Target: a band gap of 2.1 eV, within 0.1 eV, among 10 crystals that contain tin. Method: vdW-DF in SIESTA 5.4.2, one candidate per run. Before these calculations, the crystal structures had been relaxed with PBEsol.

The table gives the known mean atomic mass of all candidates.

```
candidate    structure  mean atomic mass (u)
TiSi2SnC2         P3m1                  41.1
La2ZnCu2Sn          Pc                  98.2
Si2Sn             Imma                  58.3
MgGe2SnN4           Cm                  43.0
GeSnTe2             Pm                 111.6
Ge3SnTe4           R3m                 105.9
SiGeSn2N4           Cm                  49.3
Si3Ge3SnC           Cm                  54.1
HfSi3GeSnN8         Pm                  40.4
MgZnSn2O6           Pm                  42.3
```

For crystals that contain tin, earlier results suggest that the mean atomic mass and the band gap mostly move in opposite directions. Candidates with a higher mean atomic mass are therefore expected to have a smaller band gap.

SiGeSn2N4 is calculated first, and its band gap is 0.8 eV. Because the last result falls short of the target, HfSi3GeSnN8 is taken next for its lower mean atomic mass of 40.4 u. Its result is 2.1 eV. The deviation is within the tolerance. The crystal sought has therefore been found after two runs.